The aim is to find the share of Mg replaced by Cd at which the effective hole mass of Mg3Zn5O8 (Pm) reaches 1.223 mₑ, within 0.010 mₑ. Calculations with mBJ in VASP 6.6.1 are used to answer this. The calculations used crystal structures that had been relaxed beforehand with r2SCAN. The choice is limited to 0, 33.3, 66.7 and 100 %, because runs were possible only at these settings.

At 0 %, the first calculation gives 1.305 mₑ. With the first run at the limit of the range and its value too high, only the settings on the far side were left to try. 33.3 % came next and gave 1.225 mₑ. This meets the target within the tolerance, which ended the search.